Calculations with WC in Elk, one candidate at a time, look for an effective hole mass of 0.46 mₑ within 0.02 mₑ among 13 crystals of two elements. Before these calculations, all structures were relaxed with PBEsol. Each candidate's band gap is already known from earlier calculations:

```
candidate     structure  band gap (eV)
SiGe        zinc blende          0.480
Li2Se      antifluorite          2.819
BAs         zinc blende          1.100
ZrO2           fluorite          3.350
CaS           rock salt          2.155
AlAs        zinc blende          1.345
SiSn        zinc blende          0.447
HfO2           fluorite          3.717
Li3P           P6_3/mmc          0.620
InP         zinc blende          0.524
AgBr          rock salt          0.468
SrTe          rock salt          1.560
BaSe          rock salt          1.856
```

Earlier results for crystals of two elements show that a larger band gap mostly goes with a larger effective hole mass. This guides the choice of candidates.

1. First candidate: SiSn, 0.08 mₑ.
2. Below the target, so a larger band gap is tried next. BaSe, at 1.856 eV, gives 0.46 mₑ.

This crystal is the one looked for, and the search ends here.